# Determination of the thickness of a film with (001) faces at which GeO2 (P4_12_12) attains a target minimum direct gap

It was to be determined at which thickness of a film with (001) faces the minimum direct gap of GeO2 (P4_12_12) comes to 1.929 eV within 0.005 eV. Calculations were performed with VASP 6.6.1 at the PBE level. Runs are available at 5.5, 7.3, 9.1 and 11 Å only.

The search was started at 11 Å. The result was 1.860 eV. A value below the target was obtained in the first run, which used a setting at one end of the range. The search is therefore continued on the one remaining side, with 9.1 Å. The result is 1.891 eV.

The target was approached but not reached. The setting was therefore advanced to 7.3 Å, which gave 1.931 eV. This lies within the tolerance, and the search is ended.